The goal is to find which of 14 crystals that contain bismuth has a formation energy of 0.4428 eV/atom, within 0.0900 eV/atom. The formation energy is calculated with PBEsol in SIESTA 5.4.2, one candidate at a time. The mean atomic mass does not need to be calculated. The table lists it for every candidate.

| candidate | structure | mean atomic mass (u) |
|---|---|---|
| In2Bi | P6/mmm | 146.21 |
| BiVO4 | I4_1/amd | 53.99 |
| Sr2Mn2ZnBi3 | I4mm | 122.18 |
| LiTa2BiN4 | I-4m2 | 79.23 |
| CuAu3Bi4 | P2/m | 186.30 |
| BiVO4 | Cmmm | 53.99 |
| Rb5Sr2Bi3 | I4/mmm | 122.95 |
| AlGa2BiN4 | Pm | 53.93 |
| ZnSnBiP | Pmm2 | 106.01 |
| Ga6BiSbAs4 | Pmn2_1 | 87.40 |
| Ba2NbBiO6 | P4/mmm | 67.25 |
| Mn2CuBiSe4 | Cm | 87.29 |
| FeBi | Cmcm | 132.41 |
| Mg2CdBi2 | P-3m1 | 115.80 |

Among crystals that contain bismuth, a higher mean atomic mass mostly goes with a higher formation energy. This is known from earlier results. It helps us choose the next candidate. The search begins with BiVO4 (Cmmm). Its formation energy is -1.8056 eV/atom. This result is too low. So the next candidate should have a higher mean atomic mass. I chose FeBi, with a mean atomic mass of 132.41 u. It gives 0.4980 eV/atom. The target of 0.4428 eV/atom is met within the tolerance. The search over crystals took two runs.